## Selecting from crystals that contain lutetium by maximum zone-centre phonon frequency without LO shift

The task is to find which of 11 crystals that contain lutetium has a maximum zone-centre phonon frequency without LO shift of 319.4 cm⁻¹, within 20.0 cm⁻¹. The maximum zone-centre phonon frequency without LO shift is calculated for one candidate at a time, with PBE in GPAW 26.7.0.

Earlier calculations provide the mean nearest-neighbour distance for each of the candidates, which we collect in the table below.

```
candidate              mean nearest-neighbour distance (Å)
CaLu2S4 (spinel)                                    2.6988
RbLuSe2 (R-3m)                                      3.0014
Lu3CuTe2S3 (P-62m)                                  2.4828
LuAuSn (half-Heusler)                               2.8831
LuTlO2 (R-3m)                                       2.4333
LuTaS2 (P-6m2)                                      2.5444
LuH2Cl (P6/mmm)                                     2.2633
LuAg2 (I4/mmm)                                      3.0081
LaLuO3 (P2_1/m)                                     2.2598
LuSi2 (P6/mmm)                                      2.5863
LuTe (rock salt)                                    3.0217
```

Among crystals that contain lutetium, a larger mean nearest-neighbour distance has mostly gone together with a lower maximum zone-centre phonon frequency without LO shift in earlier results. This trend, which we apply only within crystals that contain lutetium, guides our choice. We start with LuAuSn and obtain a maximum zone-centre phonon frequency without LO shift of 135.2 cm⁻¹. As this falls short, the next choice is LuSi2, whose mean nearest-neighbour distance of 2.5863 Å is smaller, and its result is 402.5 cm⁻¹. Drawing a straight line through the last two results, we expect the target near a mean nearest-neighbour distance of 2.6786 Å. The closest remaining candidate is CaLu2S4 (2.6988 Å), which yields 327.5 cm⁻¹. The search is thus finished after three runs, since this crystal is the one we set out to find.